For TiVN2 (Pmm2) I look for the biaxial strain in the (010) plane that brings the mean nearest-neighbour distance to 2.064 Å within 0.002 Å. The runs are LDA calculations done in VASP 6.6.1. The available settings are limited to -1, 0, +1 and +2 %. No other settings can be run.

Beginning with 0 %, I get 2.051 Å.

So far the result is too low. It is known that stretching a crystal usually moves its atoms apart. This points me to +1 %, and that run gives 2.063 Å.

This is within the tolerance, so I stop here.